At what biaxial strain in the (0001) plane does the density of SiGe3 (R-3m) come to 4.35 g/cm³, within a tolerance of 0.01 g/cm³? This is settled by calculations at the PBE level in the unnamed code. Calculations are, however, available only at 0, +0.5, +1 and +1.5 %, so the answer must be drawn from these settings alone.

The first run, at +0.5 %, gives 4.42 g/cm³. +1 % is the setting taken next. The reasoning is straightforward: the value is at present too high, and stretching a crystal usually lowers its density. At +1 % the calculation gives 4.39 g/cm³.

On a linear estimate, the target should be met at approximately +1.67 %. The closest setting on offer is +1.5 %, and there the result is 4.35 g/cm³. This agrees with the target of 4.35 g/cm³ to within the tolerance, and the search ends after three runs.